## Finding the biaxial strain in the (11-20) plane that gives ZnSiN2 (R-3m) its target volume per atom

We want the biaxial strain in the (11-20) plane at which the volume per atom of ZnSiN2 (R-3m) comes to 8.75 Å³, give or take 0.03 Å³. Calculations with PBEsol in Quantum ESPRESSO should tell us. Keep in mind that the calculations can only be done at -2, -1, 0, +1 and +2 %.

First up is 0 %, giving 8.53 Å³. So far the result is too low. We know that stretching a crystal usually gives it more volume, so that points to +1 % as the next setting. It gives 8.67 Å³. From the last two runs, a linear estimate lands at about +1.6 %. The closest setting we can use is +2 %. Result: 8.80 Å³. The search ends without a match. +1 % and +2 % are neighbouring settings whose results bracket 8.75 Å³, yet both miss the tolerance. Best available: +2 %, with 8.80 Å³. Interpolating linearly between them gives about +1.6 %.